### Selection from crystals of space group Immm that contain aluminium on the basis of Debye temperature

The aim was to find which of 10 crystals of space group Immm that contain aluminium has a Debye temperature of 612 K to within 8 K. Candidates were calculated one after another with MACE 0.3.16 at the MACE-MPA-0 level.

Below, the volume per atom known from earlier calculations is tabulated for each of the candidates.

| candidate | volume per atom (Å³) |
|---|---|
| TaNb2Al9 | 15.4 |
| TaNbAl2O8 | 10.7 |
| Ta3NbAl4O16 | 10.6 |
| Zr2AlSi2 | 17.0 |
| AlIn2Fe3Co6 | 12.8 |
| Al2InFe3Co6 | 12.2 |
| Hf2AlSi2 | 16.5 |
| LuAl2N3 | 10.2 |
| Sc2AlSi2 | 17.5 |
| TaNb3Al4O16 | 10.7 |

Candidates were selected with the help of earlier results for crystals of space group Immm that contain aluminium, which show that a larger volume per atom mostly coincides with a lower Debye temperature.

The first candidate was Zr2AlSi2, for which a Debye temperature of 520 K was obtained.

This result is too low, so a crystal with a smaller volume per atom was chosen next: AlIn2Fe3Co6, whose volume per atom is 12.8 Å³. It gave 428 K.

Contrary to expectation, the value obtained for AlIn2Fe3Co6 lies further from the target, showing that the volume per atom alone does not govern the outcome. The search was continued. As the value was too low, LuAl2N3 was taken next because of its smaller volume per atom of 10.2 Å³. A value of 637 K was obtained.

Fitting a straight line to the last two results pointed to a volume per atom of about 10.5 Å³. Next was Ta3NbAl4O16, with 10.6 Å³, the nearest available. Result: 616 K.

This crystal matches the target of 612 K within the tolerance and was accordingly taken as the result of the search.